We calculate the elastic constant C11 of 13 crystals that contain magnesium with LDA in SIESTA, one candidate at a time, until one comes within 10.0 GPa of 47.7 GPa. Here is the volume per atom for each candidate, as found in earlier calculations.

| candidate | structure | volume per atom (Å³) |
|---|---|---|
| MgCdHgS3 | P3m1 | 23.726 |
| MgSiAs2 | I-42d | 23.009 |
| MgCu2SiS4 | I-42m | 18.048 |
| MgO | rock salt | 9.174 |
| RbMgF3 | cubic perovskite | 12.623 |
| MgCd2F6 | P-3m1 | 11.615 |
| Mg2ZnCdO4 | P4/mmm | 10.291 |
| MgI2 | R-3m | 32.370 |
| Mg2AsBr | R3m | 27.717 |
| MgHg2S3 | P3m1 | 24.186 |
| MgPbSe2 | R-3m | 24.121 |
| MgPbS2 | P3m1 | 27.535 |
| MgScSe2I | I-4m2 | 28.032 |

For crystals that contain magnesium, earlier calculations suggest that as volume per atom rises, elastic constant C11 tends to fall. The choice of the next candidate follows this trend. For MgCu2SiS4, the first candidate, we get 118.0 GPa. We need to come down, so we try MgHg2S3, whose volume per atom of 24.186 Å³ is larger. The calculation gives 91.6 GPa. Above target. Going to a larger volume per atom, we calculate Mg2AsBr (27.717 Å³) and get 61.7 GPa. Drawing a straight line through the two latest results, we expect the target near a volume per atom of 29.370 Å³. The closest remaining candidate is MgScSe2I (28.032 Å³), which gives 60.7 GPa. The result is above the target. Next is MgI2, whose volume per atom is larger at 32.370 Å³, and it comes out at 53.7 GPa. This is the crystal we were looking for, and the search ends here.